Picking one of the crystals of space group P6_3/mmc by its Young's modulus

The task is to find which of 15 crystals of space group P6_3/mmc has a Young's modulus of 220.60 GPa, within 10.00 GPa. The Young's modulus is calculated one candidate at a time with r2SCAN in the unnamed code. From earlier calculations, the volume per atom of each candidate is already known:

```
candidate  volume per atom (Å³)
Zr2AlC                    17.40
Ti2InB                    16.21
Zr2InC                    18.41
Hf3AlC2                   15.24
Ge                        22.81
Zr2HfC                    18.50
NaIn2                     26.40
Na2Se                     22.64
C                          5.66
Ag                        17.29
GaCuO2                    10.89
AlCuO2                     9.89
Ta4SiC3                   12.39
MnAl2Si                   13.55
InCuO2                    13.67
```

The choice is guided by earlier results for crystals of space group P6_3/mmc: in those, a larger volume per atom mostly came with a lower Young's modulus. The search begins with GaCuO2. Its Young's modulus is 176.99 GPa. Too low, so the next choice is a crystal whose volume per atom is smaller. That is AlCuO2, at 9.89 Å³, and it comes out at 229.39 GPa. This crystal is the answer, since its result is within the tolerance of the target.